## Minimum direct gap of Zr3GeO8 (I-42m) as a function of biaxial strain in the (001) plane

This section determines the biaxial strain in the (001) plane at which the minimum direct gap of Zr3GeO8 (I-42m) reaches 4.072 eV, within 0.020 eV. The question is answered by calculations with PBE in Quantum ESPRESSO. The crystal structures used in these calculations had previously been relaxed with PBEsol. Only the settings 0, +0.8, +1.6 and +2.4 % are accessible to calculation.

The search begins at +2.4 %, where the result is 3.953 eV. Because the initial run employed an extreme setting and its result fell short of the target, the search can continue in one direction only. The setting +1.6 % is taken next and yields 4.061 eV. With this result the target of 4.072 eV is met within the tolerance, and the search is complete.